## Search over strain along [001] under uniaxial stress for a prescribed minimum direct gap of GeSn3O4 (Cm)

To identify the strain along [001] under uniaxial stress giving a minimum direct gap of 1.652 eV (tolerance 0.004 eV) for GeSn3O4 (Cm), we performed rev-vdW-DF2 calculations in VASP at several settings. Runs are available at -1, 0, +1 and +2 % and at no other settings.

Starting at +1 %, we obtain 1.620 eV. The value is too low. A further run at +2 % was needed to determine the direction of the trend, and gives 1.653 eV.

This meets the target within the tolerance, and the search is therefore complete. Interpolation between the calculated points suggests that exactly 1.652 eV corresponds to approximately +1.97 %.